**Screening crystals that contain tin for a given mean nearest-neighbour distance**

Search over 11 crystals that contain tin for a mean nearest-neighbour distance of 2.3880 Å, to within 0.0300 Å. Calculations: LDA in CP2K, one crystal at a time. Each candidate's mean atomic mass, known beforehand, is listed below.

| candidate | mean atomic mass (u) |
|---|---|
| V2SnC (P6_3/mmc) | 58 |
| MgSnAsP (I2_12_12_1) | 62 |
| SiSnPb (C2/m) | 118 |
| Si5GeSnC (Cm) | 43 |
| Hg4SnTe4Se (R3m) | 151 |
| SnBi2P2I2 (R3m) | 122 |
| Si6GeSn5 (Cm) | 70 |
| Ni3Sn2S2 (R-3m) | 68 |
| CdSnTe2 (R-3m) | 122 |
| Ge3Sn5 (P-43m) | 101 |
| MgSnN2 (P3m1) | 43 |

Guide for the search: among crystals that contain tin, the mean atomic mass and the mean nearest-neighbour distance have mostly risen together in earlier results, a higher mean atomic mass going with a larger mean nearest-neighbour distance.

1. The first crystal calculated is SnBi2P2I2, giving 2.9042 Å.
2. The value is too high, so the next pick has a lower mean atomic mass. MgSnAsP, with 62 u, gives 2.5279 Å.
3. Too high, so next a crystal with a lower mean atomic mass: Si5GeSnC (mean atomic mass 43 u), which gives 2.1468 Å.
4. Linear estimate from the last two results: target near a mean atomic mass of 55 u. Closest remaining candidate is V2SnC (58 u). Result: 2.2183 Å.

Search finished after four runs with no match. On the present results and the search rule, the mean atomic mass wanted lies between 58 u and 62 u. The untried candidates all fall outside that range. Of those calculated, MgSnAsP came closest, at 2.5279 Å.